Calculations with PBE in VASP were used to determine the strain along [100] under uniaxial stress at which CsAsH2O4 (P2_1/m) attains a volume per atom of 16.86 Å³, within 0.01 Å³. Only the settings -0.5, 0, +0.5 and +1 % are accessible in the present set of runs.

The first run, at 0 %, gives 16.81 Å³. At this stage the result was too low. It is known that stretching a crystal usually gives it more volume, so +0.5 % was chosen next, giving 16.86 Å³. Since this result is within the tolerance, no further runs were needed. In total, the search took two runs.